Which of the films that contain phosphorus reaches a given ionisation energy

This part of the data set asks which of 11 films that contain phosphorus has an ionisation energy of 5.707 eV, within 0.020 eV. The ionisation energy is calculated for one candidate at a time with PBE+D4 in CP2K 2026.2. The crystal structures had been relaxed with PBEsol before these calculations were made.

For each candidate, the band gap is already known from previous calculations. These values are listed below.

\begin{tabular}{lrrr}
\hline
candidate & crystal structure & film & band gap (eV) \\
\hline
AlGaPN(11-20) & P3m1 & 5.3 Å & 1.08 \\
Ga2AsP(11-20) & P3m1 & 7.8 Å & 1.57 \\
Al5As3P2(100) & Imm2 & 5.9 Å & 0.24 \\
Ga3In3As5P(100) & – & 12 Å, P at the surface & 0.95 \\
Ca4P2O(100) & I4/mmm & 11.1 Å & 0.18 \\
Al2InAs2P(010) & Cm & 6.1 Å & 0.44 \\
In3AsP2(100) & I-4m2 & 6.3 Å & 0.48 \\
BP(10-10) & wurtzite & 11.0 Å & 0.61 \\
InP(110) & zinc blende & 14.5 Å & 1.08 \\
GaBP2(11-20) & P3m1 & 3.5 Å & 1.29 \\
Ga2PN(11-20) & R3m & 3.5 Å & 2.41 \\
\hline
\end{tabular}

For films that contain phosphorus, the band gap and the ionisation energy have mostly risen together in earlier results. Those with a larger band gap tend to have a higher ionisation energy, and this guides the choice.

The search starts with Al2InAs2P(010), whose ionisation energy turns out to be 5.225 eV.

Too low, so the next choice is Ga3In3As5P(100), whose band gap is larger (0.95 eV). The result is 5.128 eV.

Against the rule of thumb, the result moved away from the target with Ga3In3As5P(100). The band gap does not account for everything, so the search goes on. To bring the result up, the search picks a crystal with a larger band gap: Ga2AsP(11-20) (1.57 eV). It gives 5.259 eV.

The last result is too low, so a crystal with a larger band gap is next: Ga2PN(11-20), whose band gap is 2.41 eV. It gives 5.702 eV.

The search stops here, since this crystal is the one that was looked for.